Using r2SCAN in VASP, we calculate the mean nearest-neighbour distance of CaAu2SiS4 (I222) at several values of the share of Au replaced by Ag until it reaches 2.2917 Å, within 0.0020 Å. Here the available settings are 0, 25, 50, 75 and 100 %, and results exist for no others.

The search opens with a run at 25 %, which gives 2.2797 Å.

This is too low, and with a single run it is not clear which way to go, so a second run is made at 50 %. It gives 2.2905 Å.

Since this lies within the tolerance of the target value, we stop here, having made two runs in total.